To determine the strain along [11-20] under uniaxial stress that gives CoNiMo2Si2 (R-3m) a transverse strain of 0.289 % (within 0.070 %), I performed calculations with PET-OMat-S in UPET. Calculations are available only at the following settings: -1.5, -0.75, +0.75 and +1.5 %.

I started the search at +1.5 %, where the value comes out as −0.709 %.

The value so far is too low. Since a crystal that is stretched in one direction usually shrinks across it, I move to −0.75 %, which gives 0.327 %.

With this result inside the tolerance, no further runs are needed. The search took two runs.

An interpolation between the runs puts the setting for exactly 0.289 % at roughly −0.667 %.